# ScAlN2 (P3m1) with the strain along [11-20] under uniaxial stress varied to match a required volume per atom

For ScAlN2 (P3m1), the question was which strain along [11-20] under uniaxial stress would bring the volume per atom to 13.221 Å³, within 0.010 Å³. Runs with vdW-DF2 in SIESTA were made to settle it. The available settings were 0, +1.2, +2.4 and +3.6 %, and no calculations were made between or beyond them.

The first run, at +3.6 %, gave 13.352 Å³. At this stage the value was too high. It is known that stretching a crystal usually gives it more volume. The search therefore continued with +1.2 %, and the result was 13.246 Å³. The last step went the right way but not far enough, so the next run was made further on, at 0 %. It gave 13.186 Å³. The runs for 0 % and +1.2 %, neighbours among the available settings, lay on either side of 13.221 Å³. Both were outside the tolerance, so no setting was found. The nearer result was 13.246 Å³ for +1.2 %. Along a straight line between the two results, the target would have been reached at about +0.7 %.

The following table summarises the runs in the order in which they were done.

| strain (%) | volume per atom (Å³) |
|---|---|
| 3.6 | 13.352 |
| 1.2 | 13.246 |
| 0 | 13.186 |